## Screening crystals of space group P2/m for a target longitudinal speed of sound

This search examines 11 crystals of space group P2/m for a longitudinal speed of sound of 7.4 km/s, with a tolerance of 0.1 km/s. Each candidate is calculated individually with r2SCAN, using VASP.

Known values of the mean atomic mass are listed for each candidate in the table below.

| candidate | mean atomic mass (u) |
|---|---|
| PtSnO4 | 62.96 |
| YSc2InN4 | 43.71 |
| YSc2AlN4 | 32.73 |
| Sc2AlInN4 | 35.97 |
| Sc2AlGaN4 | 30.33 |
| YAl2InN4 | 39.21 |
| Y2ScGaN4 | 43.56 |
| LaSc2AlN4 | 38.98 |
| PtSnS4 | 73.67 |
| YGa2InN4 | 49.90 |
| Y2ScAlN4 | 38.22 |

Among crystals of space group P2/m, a higher mean atomic mass has in earlier results mostly gone with a lower longitudinal speed of sound, and the selection is guided accordingly.

Starting with Sc2AlGaN4, one obtains a longitudinal speed of sound of 9.2 km/s. Since the result is too high, the search moves to a higher mean atomic mass. The candidate YGa2InN4, whose mean atomic mass is 49.90 u, gives 6.3 km/s. A linear estimate from the last two results places the target near a mean atomic mass of 42.48 u. The nearest remaining candidate is Y2ScGaN4, with 43.56 u, which yields 7.4 km/s. It is thus the crystal that was sought, and the search ends here.